### Adjustment of pressure to reach a prescribed lattice parameter a for AlB2N3 (Fmm2)

For AlB2N3 (Fmm2), the pressure giving a lattice parameter a of 5.916 Å within 0.010 Å is located with LDA calculations in SIESTA 5.4.2. Results can be obtained at 0, 1, 2 and 3 GPa and at no intermediate or additional settings.

Starting at 0 GPa, the result is 6.025 Å. It is known that pressure usually shortens the lattice parameters. With the current value too high, 1 GPa was therefore chosen next, and 5.920 Å was obtained. This is within the tolerance, and the search ends.